The aim is to find, among 11 crystals that contain beryllium, one with a density of states near the Fermi level of 0.165 states/eV per atom within 0.030 states/eV per atom. Candidates are calculated one by one using PBEsol in GPAW 26.7.0. For reference, the table below lists the volume per atom of every candidate, taken from earlier calculations.

```
candidate,volume per atom (Å³)
BeCuS2 (P-4m2),15.542
YNbBe2Si2 (P-3m1),14.638
BeTe (rock salt),18.625
BeGeAs2 (R3m),19.726
BeAu (R-3m),13.373
Be2Si (antifluorite),12.242
BePd (CsCl type),11.023
BeCo (CsCl type),8.552
TiVBe4 (F-43m),10.294
BeTe (NiAs type),18.704
Be2PbS3 (P-3m1),15.914
```

Among crystals that contain beryllium, a larger volume per atom has mostly gone with a lower density of states near the Fermi level in earlier results. The search uses this to decide which candidate to try. We begin with TiVBe4, which gives 0.760 states/eV per atom. As the value exceeds the target, a crystal with a larger volume per atom is chosen next. This is BeTe (rock salt), at 18.625 Å³, and the result is 0.304 states/eV per atom. Too high. The next choice is BeGeAs2, whose volume per atom of 19.726 Å³ is larger, and it yields 0.060 states/eV per atom. Linear estimate for the volume per atom at the target: about 19.252 Å³. Nearest remaining candidate: BeTe (NiAs type), at 18.704 Å³, giving 0.166 states/eV per atom. The value is close enough to 0.165 states/eV per atom, so this is the crystal required.